My aim is a crystal among 9 crystals of space group P4/mmm with a density of states near the Fermi level of 0.8 states/eV per atom, give or take 0.1 states/eV per atom. I run r2SCAN+rVV10 calculations in VASP for one candidate after another. I did not relax the structures in this step. They come from an earlier relaxation with LDA.

The following table lists the known mean atomic mass for each candidate.

```
candidate  mean atomic mass (u)
HfTiN2                    63.59
MnFe2Ni3                  57.12
ZrTa2Fe                  127.24
Mg4Bi2Se                  84.88
LiInO                     45.92
Mg4Sb2Se                  59.96
MnNiAg2                   82.34
ScTa2Fe                  115.68
TiMnPb2O6                 61.32
```

Earlier results for crystals of space group P4/mmm indicate that the density of states near the Fermi level tends to be higher when the mean atomic mass is higher, so I chose candidates with this in mind. The first calculation, for MnNiAg2, gives 0.5 states/eV per atom. The value is below the target. I therefore chose ScTa2Fe, with its higher mean atomic mass of 115.68 u, and got 0.7 states/eV per atom. This is the crystal I was looking for, so the search ends after two runs.